Matching the maximum zone-centre phonon frequency without LO shift of LiH (rock salt) to a target value through the pressure

Calculations with PBEsol in Quantum ESPRESSO 7.5 are used to find the pressure at which LiH (rock salt) has a maximum zone-centre phonon frequency without LO shift of 802.53 cm⁻¹, to within 20.00 cm⁻¹. No settings other than 0, 5, 10 and 20 GPa were considered in the runs.

The search is started at 0 GPa, which gives 621.64 cm⁻¹. A value that is too low was obtained in the first run, which used the extreme setting. Only one side is therefore left, and 5 GPa is run next, giving 730.81 cm⁻¹. A straight line through the last two runs reaches the target at about 8.3 GPa. The nearest available setting, 10 GPa, gives 813.18 cm⁻¹. This result lies within the tolerance, so no further runs are made.